## A hunt through crystals that contain indium for a given band gap

Can one of 14 crystals that contain indium reach a band gap of 0.362 eV? A match within 0.040 eV counts. We test candidates one after another with PBEsol, run in Quantum ESPRESSO 7.5. A separate method, PBE, was used earlier to relax the crystal structures. Here are the candidates with their mean atomic mass, which is already known.

\begin{tabular}{lrr}
\hline
candidate & structure & mean atomic mass (u) \\
\hline
AlGaIn2Se6 & Cm & 80 \\
Ga2In3As5 & I-4m2 & 86 \\
Y3Sc3InN7 & R3m & 44 \\
ScInN2 & Pmmn & 47 \\
Sc2InN3 & P-3m1 & 41 \\
GaInP2 & P3m1 & 62 \\
ScInCdC2 & P-4m2 & 59 \\
In8As7P & Pm & 92 \\
Zr2InN3 & Immm & 57 \\
AlInS3 & P6\_3/mmc & 48 \\
Al3Ga3In2N8 & Pm & 39 \\
In2AsP & P3m1 & 84 \\
La3InC & Pm-3m & 109 \\
YIn3N4 & Pm-3m & 61 \\
\hline
\end{tabular}

The choice follows a trend seen in earlier results for crystals that contain indium. In these crystals, the band gap mostly falls as the mean atomic mass rises. A higher mean atomic mass usually means a smaller band gap.

First up is Sc2InN3, with a band gap of 0.990 eV. The result is above the target. We turn to a crystal with a higher mean atomic mass: YIn3N4, at 61 u. Its result is 0.000 eV. Fitting a straight line to the last two results gives a mean atomic mass of about 54 u. So Zr2InN3 is next, at 57 u. Its result is 0.000 eV. That is too low. So the next crystal should have a lower mean atomic mass. We pick Y3Sc3InN7, with 44 u. It gives 0.338 eV. That matches the target of 0.362 eV. The search ends here, after four runs.